The aim was to find, among 14 films with (001) faces, one whose electron affinity is 3.2 eV to within 0.1 eV. I used HSE06@PBE in GPAW 26.7.0 and calculated one candidate at a time. The crystal structures come from an earlier relaxation with PBE.

I start from the band gaps obtained in earlier calculations, which the table below gives for each candidate.

```
candidate	crystal structure	film	band gap (eV)
PbSe(001)	rock salt	12.4 Å	1.402
Zn2As3I(001)	C2/c	3.9 Å	1.813
KI(001)	–	11 Å, K at the surface	4.808
SiGe4(001)	C2/m	5.5 Å, H-capped	2.748
Ge(001)	P4_32_12	5.3 Å, H-capped	2.455
KNaTe(001)	Pnma	14.1 Å	2.494
KF(001)	–	14 Å, K at the surface	7.112
Sr2ZrHfO6(001)	P2_1/c	8.8 Å	5.103
CaO(001)	rock salt	9.7 Å	4.272
HfO2(001)	P2_1/c	5.2 Å	6.072
Hf2S3O(001)	P2_1	6.6 Å	2.665
MgGeO3(001)	C2/m	11.9 Å	4.187
SnO2(001)	rutile	9.7 Å	2.017
Si3Ge(001)	C2/m	6.7 Å, H-capped	2.449
```

For films with (001) faces, earlier results indicate that a larger band gap mostly goes with a smaller value of electron affinity, and I chose the candidates with this in mind.

The first candidate is Zn2As3I(001), and its electron affinity comes out as 3.6 eV. Too high, so I looked for a larger band gap and took Si3Ge(001) (2.449 eV). The result is 3.2 eV. I therefore take this crystal as the answer to the search, after two runs in total.